The aim is to find the biaxial strain in the (0001) plane at which ScAlO3 (R3c) has a strain normal to the plane of 0.6 %, within 0.1 %. The strain normal to the plane is calculated with rigid-ion Morse in LAMMPS 22 Jul 2025. The available settings are restricted to -1.6, -0.8, +0.8 and +1.6 %.

Run 1 is made at -1.6 %. Result: 1.3 %. With the result too high, the search turns to the side indicated by physics: a crystal that is stretched in a plane usually gets thinner across it. Accordingly, +0.8 % is run next and returns -0.6 %.

Fitting a straight line to the last two results puts the target near -0.72 %. The run is made at -0.8 %, the nearest available setting, and gives 0.6 %. This meets the target of 0.6 % within the tolerance, and the search is complete after three runs.